For YZnIn (Imma), the strain along [010] under uniaxial stress is varied until the mean nearest-neighbour distance reaches 2.980 Å, within 0.001 Å. Each value comes from PBE in VASP. The calculations can be run at -3, -1.5, 0, +1.5 and +3 % and at no other settings.

The search begins at +1.5 %, with a result of 2.987 Å. Too high, but one run alone gives no direction. A second run at +3 % gives 2.980 Å. This matches the target of 2.980 Å within tolerance. The search stops after two runs.